### Matching a desired volume per atom within a set of crystals that contain gadolinium

In this example we ask which of 13 crystals that contain gadolinium has a volume per atom of 12.86 Å³, within 0.50 Å³. The volume per atom is calculated for one candidate at a time, using PBE in VASP 6.6.1.

Before we begin, we collect the known values of mean atomic mass for all candidates in a table.

```
candidate          mean atomic mass (u)
GdScO3 (Pnma)                     50.04
Gd3Ru (P6/mmm)                   143.20
GdN (CsCl type)                   85.63
GdN (rock salt)                   85.63
GdN (WC type)                     85.63
GdO4 (P-43m)                      44.25
GdIrF (P4/nmm)                   122.82
GdN (I4mm)                        85.63
GdAu2H (P4/mmm)                  138.05
GdO (zinc blende)                 86.62
GdOsS3 (P-6m2)                    88.73
Gd2ZrN3 (P-3m1)                   74.62
GdB (CsCl type)                   84.03
```

For crystals that contain gadolinium, earlier results suggest a simple rule: where the mean atomic mass is higher, the volume per atom is mostly larger as well. We let this rule guide the search. We begin with Gd3Ru. Its volume per atom comes out as 24.88 Å³. The result exceeds the target. Following the rule of thumb, we move to a lower mean atomic mass and calculate Gd2ZrN3, whose mean atomic mass is 74.62 u. The result is 14.11 Å³. Since the value is too high, the next candidate should have a lower mean atomic mass. We take GdScO3 (50.04 u) and find 12.68 Å³. This is the crystal we were looking for, and the search ends here after three runs.